Which of 9 crystals that contain magnesium has a density of 2.822 g/cm³, within 0.090 g/cm³, was determined by calculating the density of the candidates one by one with LDA in SIESTA 5.4.2.

The candidates are listed below together with their known mean atomic mass.

| candidate | mean atomic mass (u) |
|---|---|
| Mg2Cd2TeS3 (Pmmm) | 62.15 |
| MgSnCS (R3m) | 46.77 |
| MgRuP2 (R3m) | 46.83 |
| KMgHBr2 (Pmmm) | 44.84 |
| MgZn2O3 (I4/mmm) | 33.84 |
| MgZnSe2 (Pmc2_1) | 61.91 |
| CaMg14Nb (P-6m2) | 29.58 |
| LiMgBO3 (C2/c) | 15.01 |
| Na2Mg2TeC (Pmm2) | 39.03 |

Among crystals that contain magnesium, a higher mean atomic mass has been found in earlier results to go mostly with a higher density, and the selection was guided accordingly. Initially, KMgHBr2 was calculated, and its density was found to be 3.399 g/cm³. This result is too high, so a crystal with a lower mean atomic mass was chosen next: Na2Mg2TeC, whose mean atomic mass is 39.03 u. It gave 2.807 g/cm³. With this value, the crystal sought was found, and no further candidates were examined.